This search goes through 13 crystals that contain platinum until one reaches a maximum zone-centre phonon frequency without LO shift of 164.3 cm⁻¹ within 7.0 cm⁻¹. Calculations use LDA in SIESTA, one candidate at a time. The table below lists the known mean atomic mass for every candidate.

| candidate | structure | mean atomic mass (u) |
|---|---|---|
| AlCuAgPt | Pmmm | 98.4 |
| PtSn2S6 | P-3m1 | 69.4 |
| AgPt | WC type | 151.5 |
| K2PtC2 | P-3m1 | 59.5 |
| PtRu | R-3m | 148.1 |
| AgPt3 | Cu3Au type | 173.3 |
| PtSn | NiAs type | 156.9 |
| InTlPt | half-Heusler | 171.4 |
| Cu3Pt | Cu3Au type | 96.4 |
| PtSnSe2S2 | P2/m | 89.3 |
| NiPtMo | Imm2 | 116.6 |
| YPtBi | half-Heusler | 164.3 |
| CoPtGe2 | P2_1 | 99.8 |

Among crystals that contain platinum, a higher mean atomic mass has mostly gone with a lower maximum zone-centre phonon frequency without LO shift in earlier results. The search uses this to pick candidates.

The first candidate is PtRu, with a maximum zone-centre phonon frequency without LO shift of 225.1 cm⁻¹. That is too high, so a crystal with a higher mean atomic mass comes next: PtSn, with a mean atomic mass of 156.9 u. It gives 194.1 cm⁻¹. Joining the last two results by a straight line gives a mean atomic mass of about 165.4 u. YPtBi, with 164.3 u, is nearest among those left and yields 168.8 cm⁻¹. The search therefore ends here, with this crystal as the one sought.